Which share of Cs replaced by Rb gives CsI (CsCl type) a volume per atom of 45.14 Å³ within 0.30 Å³? Runs with PBEsol in Quantum ESPRESSO answer this. Only the settings 0, 33.3, 66.7 and 100 % are available for runs.

Run 1 at 0 %: 45.65 Å³.

The first run used the extreme setting, and its value was too high, so only settings on one side remain. Next is 66.7 %, giving 42.83 Å³.

The runs at 0 % and 66.7 % bracket the target. Next, 33.3 % between them, giving 44.29 Å³.

The target 45.14 Å³ lies between the results for 0 % and 33.3 %, yet both miss the tolerance. The nearest is 0 %, at 45.65 Å³. Interpolating linearly gives roughly 12 %.